### What pressure gives TiRuO3 (R3c) the lattice parameter a we want?

The aim is to find the pressure that gives TiRuO3 (R3c) a lattice parameter a of 4.7408 Å, within 0.0040 Å. This is worked out with a series of calculations using PBEsol in Quantum ESPRESSO. Runs are possible at 0, 2.5, 5 and 10 GPa, and at no other settings.

We start at 0 GPa and get 4.7822 Å. The value so far is too high. Since pressure usually shortens the lattice parameters, the next setting to try is 2.5 GPa, which gives 4.7599 Å. The linear estimate from the last two runs is about 4.6 GPa. The nearest setting to that is 5 GPa, and the run there gives 4.7390 Å. With this result inside the tolerance, the search is complete after three runs.